Which of these 9 crystals of space group P3m1 has a density of 5.81 g/cm³, within 0.10 g/cm³? I calculated the density with PBE+D3(BJ) in VASP 6.6.1, one candidate at a time. The candidates, with their known mean atomic mass:

```
candidate	mean atomic mass (u)
Sb5AsTe3Se3	108.62
HfTiS4	59.10
TaFeS4	60.84
BiSbTe2	146.48
Re2SeS3	91.26
NbBiI	142.93
BiSb2Se3	114.90
TiSn2Se3S3	68.71
Nb3MoSeS7	56.50
```

The choice follows a trend seen earlier among crystals of space group P3m1, where a higher mean atomic mass mostly goes with a higher density.

First candidate: Nb3MoSeS7, with 5.04 g/cm³. Too low. I moved to TaFeS4, whose mean atomic mass is higher at 60.84 u, and got 5.83 g/cm³. That is close enough to 5.81 g/cm³, so the search ends with this crystal.